Target: a mean nearest-neighbour distance of 2.428 Å for MoS2 (R3m), within 0.010 Å. Setting varied: share of S replaced by Te. Method: r2SCAN+rVV10 in VASP. Values are available at 0, 12.5, 62.5, 75 and 100 %. Other settings have no entries.

First run: at 75 %, 2.562 Å. The result is above the target. A second run at 12.5 % shows the direction. It gives 2.431 Å. This matches the target of 2.428 Å within the tolerance. The search stops after two runs.